## Selection among crystals that contain molybdenum by maximum zone-centre phonon frequency without LO shift

Problem: which of 13 crystals that contain molybdenum has a maximum zone-centre phonon frequency without LO shift of 273.9 cm⁻¹ within 3.0 cm⁻¹? The maximum zone-centre phonon frequency without LO shift is calculated one candidate at a time with EAM in LAMMPS. The mean atomic mass of each candidate is already known and is listed below.

| candidate | mean atomic mass (u) |
|---|---|
| W3Mo4 (R3m) | 134 |
| TiMo (CsCl type) | 72 |
| TaWMo2 (Cmm2) | 139 |
| WMo2 (P-3m1) | 125 |
| TiMo2 (P2_1/m) | 80 |
| TiMo4 (Fmmm) | 86 |
| W6Mo (R-3) | 171 |
| TaW6Mo (R-3m) | 172 |
| AgMo4 (Fmmm) | 98 |
| W2Mo (Fmmm) | 155 |
| Ti3Mo5 (C2/m) | 78 |
| TaW2Mo2 (C2/m) | 148 |
| AgMo3 (Pm-3n) | 99 |

The choice is guided by earlier results for crystals that contain molybdenum, in which a higher mean atomic mass was mostly accompanied by a lower maximum zone-centre phonon frequency without LO shift.

Starting with TiMo4, the calculated maximum zone-centre phonon frequency without LO shift is 282.6 cm⁻¹.

Too high. Next: AgMo4, with a higher mean atomic mass (98 u). Result: 274.7 cm⁻¹.

The tolerance is met, and this crystal is the one looked for. The search took two runs.